Which of 16 crystals that contain beryllium has a minimum direct gap of 6.04 eV, within 0.20 eV? The minimum direct gap is calculated with LDA in GPAW, one candidate at a time. Before these calculations, all structures were relaxed with a different method, r2SCAN.

The table below lists the mean atomic mass of every candidate, known beforehand.

```
candidate         structure  mean atomic mass (u)
Be3Cd3SeS5             P3m1                    50
Be2C           antifluorite                    10
Mg2BeCd2HgSe6            Pm                    80
BeSO4                 F-43m                    18
BeTe            zinc blende                    68
BeCd3S4               I-42m                    59
Y2BeP2S               P-6m2                    47
ZnBeSe2              Pmc2_1                    58
ZnBeSe2              Pmn2_1                    58
ZnBeS2               Pmc2_1                    35
BeCd2SeS2              Imm2                    63
BeAg2SnS4             I-42m                    59
Be3HgSe2S2             Pmm2                    56
BeO                P4_2/mnm                    13
Zn2BeSe2S              Imm2                    55
Be4Se3O               P-43m                    36
```

For crystals that contain beryllium, earlier results link mean atomic mass and minimum direct gap: where the mean atomic mass is higher, the minimum direct gap is mostly smaller. This trend guides the choice. The calculation for ZnBeSe2 (Pmn2_1), the first candidate, gives 2.14 eV. Too low, so we move to a lower mean atomic mass. For BeSO4, with 18 u, the result is 5.99 eV. That meets the tolerance. The search ends here after two runs.